### Finding the pressure that gives AlIn2SbAs2 (P3m1) the wanted maximum zone-centre phonon frequency without LO shift

Which pressure gives AlIn2SbAs2 (P3m1) a maximum zone-centre phonon frequency without LO shift of 324 cm⁻¹, within 1 cm⁻¹? Calculations with SevenNet-0 in SevenNet settle this. Only 0, 2, 4 and 6 GPa are available as settings for the runs.

Starting at 0 GPa, we obtain 306 cm⁻¹. Our first run sits at an extreme setting, and its value comes out too low. Only settings on one side remain, so we try 4 GPa next, which gives 317 cm⁻¹.

The linear estimate from the last two runs points to about 6.5 GPa, so we run the nearest setting, 6 GPa, and get 324 cm⁻¹. The result falls within the tolerance, and we stop after three runs.

For reference, the next table shows each run from this page in the order in which it was made.

```
pressure (GPa)  max. phonon at Γ, no LO shift (cm⁻¹)
0                                                306
4                                                317
6                                                324
```